Finding the strain along [010] under uniaxial stress that gives Ga2O3 (C2/m) a chosen band gap

The aim is to find the strain along [010] under uniaxial stress at which the band gap of Ga2O3 (C2/m) reaches 1.811 eV, within 0.005 eV. Calculations with PBE in SIESTA answer this. Only the settings -1, 0, +1 and +2 % are accessible in the calculations.

At 0 %, the result is 1.779 eV. The first value falls below the target. A second run at -1 % is needed to find the direction, and it gives 1.813 eV. This value is within the tolerance. The search ends after two runs. Interpolation between the calculated points gives about -0.94 % for exactly 1.811 eV.